**The volume per atom of Al2GaN3 (P3m1) as a function of biaxial strain in the (11-20) plane**

The search concerns Al2GaN3 (P3m1) and asks which biaxial strain in the (11-20) plane brings its volume per atom to 11.4 Å³, within 0.1 Å³. The answer is obtained from PET-OMat-S calculations in UPET 0.3.1. Calculations are available only at -1, 0, +1 and +2 %.

At +1 %, the starting point, the calculation gives 11.2 Å³.

The value obtained so far is too low. Since stretching a crystal usually gives it more volume, the next setting is +2 %, which gives 11.4 Å³.

This lies within the tolerance, and no further runs are required.